Among 8 crystals of space group Cm that contain nitrogen, we look for a band gap of 2.83 eV within 0.10 eV. Candidates are run one after another, with PBE in VASP.

Here is the volume per atom of each candidate, taken from earlier calculations.

```
candidate   volume per atom (Å³)
Al8N7                       11.3
Al2BN3                       9.7
Ga3AlN4                     11.5
Al8N5                       12.9
Al6N                        15.5
Sc3Al13N16                  11.3
Si5N                        16.7
Al3B2N5                     12.4
```

For crystals of space group Cm that contain nitrogen, those with a larger volume per atom mostly have a smaller band gap. We use this to choose the next candidate.

The search begins with Al6N. The result is 0.00 eV. Too low. Next is Al8N7, whose volume per atom is smaller, at 11.3 Å³. The result is 0.00 eV. This is too low, so we pick a crystal with a smaller volume per atom: Al2BN3, at 9.7 Å³. It gives 2.84 eV. This is the crystal we wanted. We stop here.